For AsTe (rock salt), we look for the biaxial strain in the (001) plane at which the density comes to 6.694 g/cm³ within 0.010 g/cm³. All runs use revTPSS and are done in VASP. Runs can be done at -1, -0.5, 0, +0.5 and +1 %, but not at any setting in between or beyond.

We start at 0 % and get 6.640 g/cm³. Physics helps here: stretching a crystal usually lowers its density. As the current value is too low, we move to -1 %. The result is 6.743 g/cm³.

A straight line through the last two runs reaches the target at about -0.52 %. The nearest available setting is -0.5 %, which gives 6.693 g/cm³. That falls close enough to 6.694 g/cm³, and the search is done.